Searching crystals that contain antimony for a target density of states near the Fermi level

Goal: a density of states near the Fermi level of 0.38 states/eV per atom ± 0.02 states/eV per atom among 11 crystals that contain antimony. Candidates are calculated one by one (PBE, CP2K). Before these calculations, the structures were relaxed using LDA.

The table gives the known mean atomic mass for every candidate.

```
candidate,structure,mean atomic mass (u)
CrSb,NiAs type,86.9
Ga4Sb2AsN,R3m,76.4
NiSnSb2,R3m,105.2
NbSbTe4,Cmmm,120.8
NbSbSe4,Cmmm,88.4
GaInSbAs,R3m,95.3
CaZn2Sb2,P-3m1,82.9
B4Sb2AsN,R3m,47.0
Ag2Au2PdSb,P-4m2,139.6
Ni3Sn2Sb2,Cm,93.9
Al4Sb2AsN,R3m,55.0
```

Guide: for crystals that contain antimony, earlier results show a higher density of states near the Fermi level mostly where the mean atomic mass is higher. First: Ag2Au2PdSb, giving 0.41 states/eV per atom. Above the target, so a lower mean atomic mass is needed: NiSnSb2, at 105.2 u, gives 0.61 states/eV per atom. The result for NiSnSb2 moved away from the target, against the rule of thumb, so mean atomic mass is not all that counts. The search continues. To come down, the search turns to a lower mean atomic mass: Ga4Sb2AsN (mean atomic mass 76.4 u) yields 0.19 states/eV per atom. A linear estimate places the target near a mean atomic mass of 89.4 u. Of the remaining candidates, NbSbSe4 (88.4 u) is closest and yields 0.38 states/eV per atom. This crystal is therefore the answer, found after four runs.